Search for a chosen band gap among crystals that contain caesium

Calculations with GLLB-SC in GPAW search 9 crystals that contain caesium for a band gap of 5.64 eV, within 0.30 eV. One candidate is calculated at a time. All structures were first relaxed with LDA. The values were then calculated on these structures.

The table lists the candidates with their known mean atomic mass.

| candidate | structure | mean atomic mass (u) |
|---|---|---|
| Cs2TeCl6 | Fm-3m | 67 |
| CsTlF3 | Fm-3m | 79 |
| Cs2HgF4 | I4/mmm | 77 |
| Cs2Pb2Br3Cl3 | Cm | 103 |
| CsPbBr2F | P4/mmm | 104 |
| CsPbI3 | cubic perovskite | 144 |
| Cs2GeCl6 | Fm-3m | 61 |
| Cs2HfF6 | P-3m1 | 62 |
| Cs2ZrF6 | P-3m1 | 52 |

For crystals that contain caesium, earlier results link a higher mean atomic mass with a smaller band gap in most cases. The choice of the next candidate followed this rule.

1. Cs2TeCl6 is calculated first. Its band gap comes out as 3.79 eV.
2. This is too low. A crystal with a lower mean atomic mass is next. This is Cs2GeCl6, with a mean atomic mass of 61 u. It gives 3.96 eV.
3. This lies below the target. A lower mean atomic mass is needed. Cs2ZrF6 has 52 u and gives 11.28 eV.

Of the values computed in three runs, the one for Cs2GeCl6 (3.96 eV) came closest. By those results and the search rule, the wanted crystal should have a mean atomic mass between 52 u and 61 u. No untried candidate falls there, so the search ends without a result.